This entry seeks the pressure at which LaS (rock salt) has a Drude plasma energy of 5.864 eV. A deviation of 0.006 eV is accepted. The runs use PBE+D3 in VASP 6.6.1. Only the settings 0, 0.5, 1, 1.5 and 2 GPa are available for runs.

Starting at 0 GPa gives a value of 5.809 eV. The first setting tried was the outermost one available. The value it produced was too low. Only one direction is left open. The next run uses 0.5 GPa and returns 5.840 eV. A straight line through the last two runs reaches the target at about 0.89 GPa. The nearest available setting is 1 GPa. It gives 5.864 eV. This value counts as a match for the target of 5.864 eV. The search ends here.